### Screening of crystals that contain silver for a given maximum atomic spin moment

This search aims to identify, among 11 crystals that contain silver, one whose maximum atomic spin moment equals 1.12 μB within 0.20 μB. The maximum atomic spin moment of each candidate is computed individually with LDA in VASP.

The following table gives, for each candidate, the volume per atom taken from earlier calculations.

```
candidate    structure  volume per atom (Å³)
CoAg           WC type                 13.27
Co4Cu3Ag         P-6m2                 11.17
Eu4InAg3As4      P-6m2                 22.11
Fe2Co3Ag3         P4mm                 12.63
VGaAg2Te4          I-4                 28.65
GdAg         CsCl type                 22.66
Co4CuAg3         P-6m2                 12.60
MnCoAgSn         F-43m                 14.50
FeNi3Ag2O8        R-3m                 10.04
MnAgPtPb         F-43m                 17.15
AlCo2Ag         P4/mmm                 12.15
```

For crystals that contain silver, the maximum atomic spin moment is mostly larger where the volume per atom is larger, according to earlier results. This relation informs the selection.

The first crystal taken up is GdAg, and its maximum atomic spin moment is found to be 6.78 μB. Since the value exceeds the target, the next candidate should have a smaller volume per atom. The calculation for Co4Cu3Ag, whose volume per atom is 11.17 Å³, gives 1.38 μB. The straight line defined by the two most recent results reaches the target at a volume per atom near 10.62 Å³. Accordingly, FeNi3Ag2O8 is calculated next, its volume per atom of 10.04 Å³ being the closest among those left. The result is 1.04 μB. The target is met by FeNi3Ag2O8, with 1.04 μB, after three runs.